**Screening crystals that contain phosphorus by formation energy**

We search 8 crystals that contain phosphorus for a formation energy of -0.511 eV/atom, with a tolerance of 0.030 eV/atom, calculating one candidate at a time with SevenNet-l3i5 in SevenNet. From previous calculations we already know the volume per atom of each candidate. These values are collected in the following table.

```
candidate    structure  volume per atom (Å³)
In3BiAs3P         Amm2                  30.3
Fe2SiP          Pmc2_1                  11.5
TaNb3As2P2        Pmm2                  17.0
Al2Ga3AsP4         R3m                  21.3
Ga4Sb2AsP           Pm                  25.6
LaCo2P2         I4/mmm                  16.0
AlGa2InP4           C2                  22.1
Al2Sb4As3P3       P3m1                  29.9
```

For crystals that contain phosphorus, previous calculations suggest that the volume per atom and the formation energy tend to rise together. We choose the next candidate on that basis.

1. The first candidate is Ga4Sb2AsP, whose formation energy comes out at -0.236 eV/atom.
2. The result is above the target, so we move to a crystal with a smaller volume per atom. We choose Al2Ga3AsP4 (21.3 Å³), which gives -0.492 eV/atom.

This crystal meets the requirement, so no further candidates need to be checked.